### Setting the share of Lu replaced by Y to reach a target Young's modulus in LuNiSb (half-Heusler)

This section finds the share of Lu replaced by Y that gives LuNiSb (half-Heusler) a Young's modulus of 168.22 GPa, within 0.70 GPa. All runs used PBEsol as implemented in VASP 6.6.1. Only 0, 25, 50, 75 and 100 % are available as settings for the runs.

A first calculation at 100 % yields 154.67 GPa. Since the first run used an extreme setting and came out too low, the search could only continue in one direction. 50 % was next and gave 160.99 GPa. The target was not yet reached, so we went on to 25 %. It gives 164.09 GPa. We went further in the same direction, to 0 %. This gives 167.92 GPa. The result is close enough to 168.22 GPa, so no further runs were needed.

We list the runs in the table below. They appear in the order in which they were made.

| share replaced (%) | Young's modulus (GPa) |
|---|---|
| 100 | 154.67 |
| 50 | 160.99 |
| 25 | 164.09 |
| 0 | 167.92 |